Search among 11 crystals of two elements for a refractive index of 2.99, within 0.06. Each refractive index is calculated separately, with LDA in Quantum ESPRESSO. Structures: relaxed first with PBE, a separate method.

Each candidate has a known band gap from earlier work. The values are these:

```json
[
  {"candidate": "GaP", "structure": "zinc blende", "band gap (eV)": 1.36},
  {"candidate": "AlP", "structure": "zinc blende", "band gap (eV)": 1.50},
  {"candidate": "TiO2", "structure": "P4_2/mnm", "band gap (eV)": 1.77},
  {"candidate": "SiO2", "structure": "P3_121", "band gap (eV)": 5.46},
  {"candidate": "AlAs", "structure": "zinc blende", "band gap (eV)": 1.41},
  {"candidate": "BP", "structure": "zinc blende", "band gap (eV)": 1.20},
  {"candidate": "GaN", "structure": "zinc blende", "band gap (eV)": 1.56},
  {"candidate": "Li2O", "structure": "antifluorite", "band gap (eV)": 4.81},
  {"candidate": "LiBr", "structure": "wurtzite", "band gap (eV)": 4.54},
  {"candidate": "HfO2", "structure": "P4_2/mnm", "band gap (eV)": 3.80},
  {"candidate": "SiO2", "structure": "rutile", "band gap (eV)": 5.05}
]
```

For crystals of two elements, a larger band gap mostly goes with a lower refractive index. We use this to pick the next candidate.

1. Start with SiO2 (rutile). Result: 1.86.
2. Since the result is too low, the next candidate has a smaller band gap. This is TiO2, with 1.77 eV. Its result: 2.84.
3. From the last two results, a straight line gives a band gap of about 1.27 eV. The candidate BP, at 1.20 eV, is nearest. It gives 3.03.

That is close enough to 2.99. This crystal is the answer.